# Searching over the pressure for a chosen density of CsSnI3 (cubic perovskite)

To find the pressure at which the density of CsSnI3 (cubic perovskite) comes to 5.0 g/cm³ (within 0.1 g/cm³), I ran r2SCAN calculations in the unnamed code. As for the grid, it covers -2, -1, 0, 0.3, 1.5, 3, 5, 7.5 and 10 GPa and nothing in between, since no other settings could be run.

The first run, at 7.5 GPa, gives 5.6 g/cm³. Given that pressure raises the density and that the result is too high, 0.3 GPa is next. That run returned 4.4 g/cm³. The last two results, joined by a straight line, hit the target at roughly 3.90 GPa. So next is 3 GPa, giving 5.0 g/cm³. That is within tolerance of the target, so the search stops here.